This memo records a search for the thickness of a hydrogen-capped film with (110) faces at which SiC (zinc blende) has a band gap of 2.46 eV, within 0.02 eV, using r2SCAN in GPAW 26.7.0. Runs are available only at the following settings: 4.6, 6.2, 7.7 and 9.2 Å.

Starting at 9.2 Å, the calculation gives 2.43 eV.
First run at an extreme setting: value too low. Remaining settings are all on one side. Next run: 7.7 Å, result 2.47 eV.
This is within tolerance of the target, and the search ends.